In this section I try to find which of 12 crystals with the bcc structure has an elastic constant C44 of 108.4 GPa to within 4.0 GPa, calculating the elastic constant C44 of one candidate after another with SevenNet-l3i5 in SevenNet 0.13.0.

The following table summarises the volume per atom of each candidate as known from earlier calculations.

| candidate | volume per atom (Å³) |
|---|---|
| Ag | 18.2 |
| Sr | 51.6 |
| Fe | 11.5 |
| Au | 18.3 |
| W | 16.2 |
| Ca | 41.9 |
| Sn | 27.9 |
| Li | 20.1 |
| Ta | 18.3 |
| Mo | 15.9 |
| Cr | 11.6 |
| Mn | 11.0 |

Since earlier results for crystals with the bcc structure show that a larger volume per atom generally comes with a lower elastic constant C44, this was used as a guide in the search.

Starting with Ca, the elastic constant C44 comes out as 13.0 GPa. As this is too low, a crystal with a smaller volume per atom was needed, so Ta (volume per atom of 18.3 Å³) came next and gave 17.4 GPa. The value is below the target, so the search moves to a candidate with a smaller volume per atom. This is Mn, whose volume per atom is 11.0 Å³, and it gives 169.2 GPa. Drawing a straight line through the last two results, the target would be reached at a volume per atom of about 13.9 Å³, so the nearest remaining candidate, Mo (15.9 Å³), was calculated next and gives 16.6 GPa. According to a straight line through the last two results, a volume per atom of about 13.0 Å³ should meet the target. The closest of the remaining crystals is Cr, with 11.6 Å³, which gives 107.4 GPa. As this falls within the allowed deviation from 108.4 GPa, this crystal is the one that was sought, and the search stopped here.